### Search for the biaxial strain in the (11-20) plane that gives Sn (P6_3/mmc) the wanted volume per atom

At which biaxial strain in the (11-20) plane does the volume per atom of Sn (P6_3/mmc) reach 36.444 Å³, within 0.080 Å³? This was determined with vdW-DF-cx calculations in SIESTA. Runs are restricted to -0.8, 0, +0.8 and +1.6 %.

A value of 36.679 Å³ is obtained in the first run, at +1.6 %. It is known that stretching a crystal usually gives it more volume. With the current value too high, +0.8 % is chosen next and yields 36.303 Å³. For the neighbouring settings +0.8 % and +1.6 %, the results lie on either side of 36.444 Å³, yet neither is close enough. The search therefore ends without a match. The nearest result, 36.303 Å³, belongs to +0.8 %, and a linear estimate puts the target at about +1.10 %.